Locating the thickness of a film with (001) faces at which NiCu (C2/m) attains a prescribed work function

The question here is at which thickness of a film with (001) faces the work function of NiCu (C2/m) reaches 4.471 eV, within 0.009 eV, and calculations with PBEsol in VASP are used to answer it. Only the settings 3.8, 7.7, 11.5 and 15.4 Å are open to calculation, which means that the value in question has to be located within this fixed set.

The first run, at 15.4 Å, gives 4.446 eV.

Since the first run used a boundary setting and fell short of the target, there was no choice about the direction in which to proceed. The following run, with 7.7 Å, gave 4.475 eV.

This lies within the tolerance, and the search ends here.